# The effective electron mass across crystals that contain scandium and the choice of a candidate

Which of 12 crystals that contain scandium has an effective electron mass of 0.218 mₑ, to within 0.010 mₑ? To answer this, the effective electron mass is calculated candidate by candidate with RPBE, using VASP 6.6.1. The crystal structures were taken from an earlier relaxation with PBEsol.

The following table lists the minimum direct gap of each candidate, as known from earlier calculations.

```
candidate,structure,minimum direct gap (eV)
ScAlIn2O6,R3,2.794
LaScHf2O7,C2,4.670
ScHf2AlO7,C2,4.305
YSc2Ga2N5,R-3m,1.626
YScHf2O7,C2,4.934
Sc2Ge2Te5,P-3m1,0.704
Y6ScGaN8,C2/m,0.683
ScInN2,C2/m,1.533
YSc2Al2N5,R-3m,1.452
Sc3In2N5,Immm,1.117
Sc5GaN6,C2/m,0.838
YSc2In2N5,R-3m,1.879
```

For crystals that contain scandium, earlier results indicate that a larger minimum direct gap mostly comes with a larger effective electron mass, so the next candidate is picked accordingly.

We begin with LaScHf2O7, and the calculation gives 0.565 mₑ. Because the last result is too high, we move to ScHf2AlO7, whose minimum direct gap of 4.305 eV is smaller. The calculation yields 2.101 mₑ. Against the expectation, the value for ScHf2AlO7 lies further from the target, which shows that the minimum direct gap does not determine the outcome by itself. We proceed with the search. Since the result lies above the target, we turn to a crystal with a smaller minimum direct gap, namely Y6ScGaN8 at 0.683 eV. It gives 0.213 mₑ. That agrees with the target of 0.218 mₑ closely enough, so this is the crystal in question, and the search stops.